The band gap of Li3P (P6_3/mmc) as a function of thickness of a film with (10-10) faces: locating a target value

Aim of this experiment: find the thickness of a film with (10-10) faces that brings the band gap of Li3P (P6_3/mmc) to 0.276 eV (tolerance 0.030 eV). Method: PBEsol, as implemented in GPAW. No settings other than 3.6, 7.3, 10.9 and 14.6 Å can be used for a run.

We start at 10.9 Å and obtain 0.363 eV. This is too high, and one point alone does not tell us which way to move. The second run, at 14.6 Å, gives 0.295 eV. The result is within the tolerance, which completes the search. In total we made two runs.